Matching a given exciton binding energy among crystals that contain nitrogen

This section searches 8 crystals that contain nitrogen for one whose exciton binding energy is 0.680 eV, within 0.030 eV. Each candidate is calculated separately with HSE06+BSE in VASP. The crystal structures were relaxed beforehand with r2SCAN, a different method from the one used for these values. The refractive index at 589 nm with excitons of each candidate, known from earlier calculations, is listed in the following table.

| candidate | refractive index at 589 nm, with excitons |
|---|---|
| CaSiN2 (I-42d) | 2.26 |
| P3N5 (Imm2) | 2.28 |
| MgCN2 (P6_3/mmc) | 1.89 |
| Si5SnN8 (Pm) | 2.14 |
| SiBPN4 (R3) | 2.03 |
| CaCN2 (P6_3/mmc) | 1.94 |
| Hf3N2O3 (Cmcm) | 2.30 |
| CuBC4N4 (P-43m) | 1.96 |

The choice was guided by a trend found in earlier results for crystals that contain nitrogen: where the refractive index at 589 nm with excitons is higher, the exciton binding energy is mostly smaller.

P3N5 is calculated first and gives 0.513 eV.

Since the result is too low, Si5SnN8 is chosen next for its lower refractive index at 589 nm with excitons of 2.14. Its calculated value is 0.529 eV.

The result lies below the target, so SiBPN4, whose refractive index at 589 nm with excitons is lower at 2.03, is calculated next. It yields 0.852 eV.

The search ended without a result. On the evidence of the computed values and the rule that guided the selection, the sought crystal would have a refractive index at 589 nm with excitons between 2.03 and 2.14, but none of the remaining untried candidates falls within that range. The closest value obtained was that of Si5SnN8, at 0.529 eV.